Share of Ru replaced by Os required for a target Debye temperature in RuP2 (Pnnm)

The target is a Debye temperature of 520.6 K for RuP2 (Pnnm), within 7.0 K, and the setting to be found is the share of Ru replaced by Os. All runs use PET-OMat-S in UPET. Runs are possible at 0, 25, 50, 75 and 100 % and at no other setting.

The search begins at 25 %. The result is 589.4 K. This is too high, and one run alone does not show which way to go, so a second run is made at 0 %. It gives 630.2 K. From the last two runs, a linear estimate places the target near 67 %. The run at 75 %, the nearest available setting, gives 523.0 K. That is within the accepted range of the target, so the search finishes here.

The runs discussed so far are summarized below, in the sequence in which they were performed.

```
share replaced (%)  elastic Debye temperature (K)
25                                          589.4
0                                           630.2
75                                          523.0
```